At which biaxial strain in the (001) plane does the volume per atom of W2MoSe3S3 (Cm) come to 18.810 Å³, to within 0.040 Å³? Calculations with PBE+D3(BJ) in GPAW are used to find out. Permitted settings for the runs: -1.5, -0.75, 0, +0.75 and +1.5 %.

The search starts at −1.5 %, with a result of 18.232 Å³. Stretching a crystal usually gives it more volume, and the value so far is too low. The next run accordingly uses 0 % and yields 18.628 Å³. The linear estimate is +0.69 %. The next run is therefore at +0.75 %, and it gives 18.826 Å³. The result is within the tolerance, so no further runs are needed. Total: three runs.